The surface energy of films with (001) faces that contain platinum: a search for a wanted value

Here we search 12 films with (001) faces that contain platinum for a surface energy of 2.5 J/m², allowing 0.1 J/m². The calculations use MEAM in LAMMPS and treat one candidate at a time. Before starting, it helps to recall the mean nearest-neighbour distance of the candidates, known from earlier calculations:

| candidate | crystal structure | film | mean nearest-neighbour distance (Å) |
|---|---|---|---|
| Ni3Pt2(001) | C2/m | 12.4 Å | 2.5142 |
| VPt2(001) | Immm | 16.9 Å | 2.6889 |
| Pt(001) | fcc | 21.8 Å | 2.7585 |
| AlPt(001) | P2_13 | 7.3 Å | 2.4650 |
| Cu2Pt(001) | I4/mmm | 9.8 Å | 2.5709 |
| PtMo(001) | Pmma | 4.9 Å | 2.7241 |
| TiPt8(001) | I4/mmm | 7.9 Å | 2.7252 |
| Ni2Pt(001) | P2/m | 18.8 Å | 2.5151 |
| NiPt3(001) | C2/c | 4.4 Å | 2.6376 |
| Ni3Pt(001) | C2/c | 3.7 Å | 2.4567 |
| Cu4Pt(001) | Immm | 19.7 Å | 2.5385 |
| CoPt(001) | C2/m | 17.7 Å | 2.5930 |

The choice is guided by what earlier results show for films with (001) faces that contain platinum. Within this group, a larger mean nearest-neighbour distance mostly comes with a higher surface energy.

We start the search with VPt2(001) and obtain 2.9 J/m². That lies above the target, so we look for a smaller mean nearest-neighbour distance. The choice is CoPt(001), whose mean nearest-neighbour distance is 2.5930 Å, and the result is 2.5 J/m². The result lies within the tolerance, which makes this the crystal sought. No further candidates need to be checked.